### Which biaxial strain in the (001) plane gives FeCoCuPd (Pmmm) the in-plane stress we want?

The task is to find the biaxial strain in the (001) plane at which FeCoCuPd (Pmmm) has an in-plane stress of 3.94 GPa, within 0.80 GPa. I use PET-OMat-S in UPET for the calculations. Keep in mind that the calculations cover just -3, -1.5, +1.5 and +3 %. Values in between were not computed.

Starting at -3 %, I obtain -9.89 GPa. With the value too low, I look at what we know: more stretching needs more tensile stress. This points me to +1.5 %, and that run gives 3.53 GPa. That is within the tolerance, which ends the search.